Which of 12 crystals of space group P4/mmm has an effective electron mass of 0.519 mₑ, within 0.020 mₑ? We calculated the effective electron mass one candidate at a time with PBEsol in VASP 6.6.1.

The table below lists the band gap of each candidate, as known from earlier calculations.

| candidate | band gap (eV) |
|---|---|
| CsKF2 | 5.0 |
| NaLaHf2O6 | 3.5 |
| Na2NbSbO6 | 1.0 |
| SrMgSe2 | 0.9 |
| RbBr2F | 1.5 |
| CaHfAl2O6 | 2.2 |
| Li2NbSbO6 | 1.2 |
| ScTa2AgO7 | 1.4 |
| LuSc2BiO6 | 1.2 |
| Ba2Zr3SnO9 | 3.1 |
| RbLaTa2O7 | 2.2 |
| HfSnSO2 | 0.6 |

For crystals of space group P4/mmm, earlier results show a larger effective electron mass mostly where the band gap is larger, so this trend guides the search.

We started with Na2NbSbO6, which gives 0.256 mₑ. As this falls short of the target, we moved to CaHfAl2O6, a crystal with a larger band gap (2.2 eV), which gives 0.553 mₑ. This is too high, so we turned to a crystal with a smaller band gap: ScTa2AgO7, whose band gap is 1.4 eV, gives 0.533 mₑ. The target, 0.519 mₑ, is thus matched within the tolerance, and the search ends with this crystal after three runs.